The task is to find, among 12 gallium vacancies in crystals that contain phosphorus, a crystal with a defect formation energy of 4.510 eV, to within 0.100 eV. Each candidate is calculated separately with PBE in VASP. The outward shift of the neighbours of each candidate has been calculated before. These results are collected below.

| candidate | crystal structure | defect | mean outward shift of neighbours (Å) |
|---|---|---|---|
| Ga3InP4 | R3m | Ga vacancy (site 3 of 3), cell of 31 atoms | -0.056 |
| Ga4SbAs2P | Pm | Ga vacancy (next to 3 As and 1 Sb), −2.4% biaxial strain in the (001) plane, cell of 31 atoms | -0.376 |
| AlGaPN | P3m1 | Ga vacancy, cell of 35 atoms | 0.270 |
| Ga5InP6 | Cm | Ga vacancy (site 4 of 5), cell of 23 atoms | -0.160 |
| AlGa2As2P | I-4m2 | Ga vacancy, cell of 29 atoms | -0.159 |
| Al2Ga4PN5 | P3m1 | Ga vacancy (site 4 of 4), cell of 35 atoms | 0.340 |
| Ga4InP5 | Imm2 | Ga vacancy (site 1 of 2), cell of 29 atoms | -0.155 |
| AlGaIn2P4 | P-42m | Ga vacancy, cell of 31 atoms | -0.048 |
| GaIn2As2P | Cm | Ga vacancy (next to 4 As), cell of 23 atoms | -0.160 |
| Al5Ga3Sb4P4 | R3m | Ga vacancy (site 2 of 3), cell of 47 atoms | -0.348 |
| Ga3PO7 | R3m | Ga vacancy, cell of 32 atoms | 0.065 |
| Ga4AsPN2 | P3m1 | Ga vacancy (next to 3 As and 1 P), cell of 31 atoms | -0.329 |

Earlier results for gallium vacancies in crystals that contain phosphorus show that those with a larger outward shift of the neighbours mostly have a higher defect formation energy. We use this to guide the choice.

The search opens with the Ga vacancy in Ga4AsPN2, whose defect formation energy turns out to be 0.760 eV. Too low. To bring the value up, we move to a larger outward shift of the neighbours. The next candidate is the Ga vacancy in Ga3PO7 with 0.065 Å, and it gives 9.541 eV. The value is above the target. We therefore choose the Ga vacancy in Ga5InP6, which has a smaller outward shift of the neighbours of -0.160 Å, and obtain 3.996 eV. Drawing a straight line through the last two results, we expect the target near an outward shift of the neighbours of -0.139 Å. The closest remaining candidate is the Ga vacancy in Ga4InP5 at -0.155 Å, and it gives 4.223 eV. The result falls short of the target. So we look for a larger outward shift of the neighbours and take the Ga vacancy in Ga3InP4, with -0.056 Å. Its result is 4.047 eV. For the Ga vacancy in Ga3InP4 the value went the wrong way, although the rule of thumb said otherwise. The outward shift of the neighbours alone does not decide the outcome, and we continue. We are below the target, so the next crystal should have a larger outward shift of the neighbours. The Ga vacancy in AlGaIn2P4 fits, with -0.048 Å, and gives 4.460 eV. That value is near enough to the target, and we stop here with this crystal.